We have 11 films that contain zinc and want one with an ionisation energy of 4.0 eV, give or take 0.1 eV. The ionisation energy is calculated with r2SCAN, using GPAW, for one crystal at a time. The following table gives the band gap for each candidate, as obtained in earlier calculations.

```
candidate	crystal structure	film	band gap (eV)
MgZn2O3(010)	Imm2	19.4 Å	2.04
ZnCd2Te2Se(010)	Imm2	8.8 Å	1.55
ZnHgTeS(11-20)	P3m1	6.5 Å	1.81
Zn2HgTe3(11-20)	P3m1	6.6 Å	1.72
CaZn2Sb2(10-11)	P-3m1	13.6 Å	0.61
ZnPbSeS(10-10)	P6_3mc	3.4 Å	1.75
ZnSiAsP(010)	Cc	7.7 Å	0.93
ZnIn2Se4(101)	I-42m	15.3 Å	1.31
ZnCdSe2(11-20)	R3m	6.2 Å	2.07
ZnBeCdSe3(11-20)	P3m1	5.9 Å	2.47
Zn2BeSeS2(11-20)	P3m1	3.7 Å	3.76
```

We can use what is known about films that contain zinc. In earlier results, those with a larger band gap mostly had a higher ionisation energy, and we choose the next candidate accordingly.

The search starts at ZnIn2Se4(101), and the ionisation energy we obtain is 6.1 eV. To bring the result down, we pick a crystal with a smaller band gap, namely CaZn2Sb2(10-11) at 0.61 eV. The calculation gives 4.0 eV. So this crystal fits the target within the tolerance, and we stop here.